The question is at which biaxial strain in the (0001) plane the density of Co7Ir3 (P3m1) reaches 13.32 g/cm³, within 0.01 g/cm³. This is answered by calculations with PET-OMat-S in UPET. It should be kept in mind that calculations are possible at -0.5, 0, +0.5 and +1 % and at no other settings.

At 0 %, a value of 13.40 g/cm³ is obtained. The value so far is too high. Since stretching a crystal usually lowers its density, the next run uses +1 %, which gives 13.23 g/cm³. A linear estimate from the last two runs puts the target at about +0.47 %. The closest setting available, +0.5 %, was used and gives 13.32 g/cm³. This falls within the tolerance, so the search is complete after three runs.